For AlInB2N4 (Pm), the biaxial strain in the (010) plane is sought at which the volume per atom equals 11.02 Å³ within 0.03 Å³. All runs use PBE in GPAW. Calculations are available only at the following settings: 0, +1, +2 and +3 %.

The search begins at 0 %, with a result of 10.47 Å³. At this point the value is too low. From physics, stretching a crystal usually gives it more volume, so +1 % comes next, with a result of 10.65 Å³. A straight line through the last two runs reaches the target at about +3.1 %. The nearest available setting is +3 %, which gives 11.03 Å³. With that, the result lies within the tolerance, and the search stops after three runs.